Find the thickness of a film with (0001) faces that brings the band gap of SiO2 (P3_121) to 3.714 eV within 0.008 eV. Calculations use PBE in Quantum ESPRESSO 7.5. The runs are restricted to 7.4, 9.2, 11 and 12.9 Å, and no other settings are available.

A first calculation at 11 Å yields 3.686 eV. This is too low, and one run does not show which way to go, so a second run is made at 7.4 Å. It gives 3.551 eV. The last step went the wrong way, so we go to 12.9 Å, on the other side. It gives 3.714 eV. This falls within the tolerance, which ends the search.